Candidate search by band gap across crystals that contain silicon

Question: which of 10 crystals that contain silicon has a band gap of 4.2 eV, within 0.2 eV? The band gap is calculated for one candidate at a time with optB88-vdW in VASP 6.6.1. Before these calculations, all structures were relaxed using PBE.

Already available for all candidates is the mean atomic mass, shown below.

```
candidate    structure  mean atomic mass (u)
NbSiC2          P6_3mc                    36
SiGe               R3m                    50
Ti3Co2NiSi3       Amm2                    45
Si3N4             P31c                    20
Sc5Si3        P6_3/mcm                    39
TiSi2O6             C2                    22
PdPt3Si3Ge          Pm                   106
PdPtSi2         P2_1/m                    89
Si3Ge3N8            Pm                    30
SiO2            P6_222                    20
```

Among crystals that contain silicon, a higher mean atomic mass has mostly gone with a smaller band gap in earlier results, and the search uses this as a guide. Ti3Co2NiSi3 was calculated first and gives 0.0 eV. Since the result falls short, Si3N4 is chosen for its lower mean atomic mass of 20 u. Result: 4.7 eV. The next choice follows a straight line through the last two results, which reaches the target at a mean atomic mass near 23 u. Nearest remaining is TiSi2O6 (22 u), with 4.1 eV. This is the crystal the search was looking for, so it ends here.